Finding the pressure that gives Ti4Mo2CN (P-3m1) a chosen lattice parameter c

Which pressure gives Ti4Mo2CN (P-3m1) a lattice parameter c of 14.1011 Å, within 0.0100 Å? To find out, we calculate the lattice parameter c with PET-MAD-S 1.6 in UPET 0.3.1 at several settings. Only the settings 0, 2, 4 and 8 GPa are open to calculation, and no values in between can be tried.

We begin at 0 GPa and obtain 14.1601 Å. So far the value is too high. Physics gives a clear hint here: pressure usually shortens the lattice parameters. Following that hint, we move to 4 GPa and obtain 14.0482 Å. A linear estimate from the last two runs puts the target near 2.1 GPa. The nearest setting we can use is 2 GPa, and it gives 14.1034 Å. The search is finished, since this value is close enough to 14.1011 Å. It took three runs.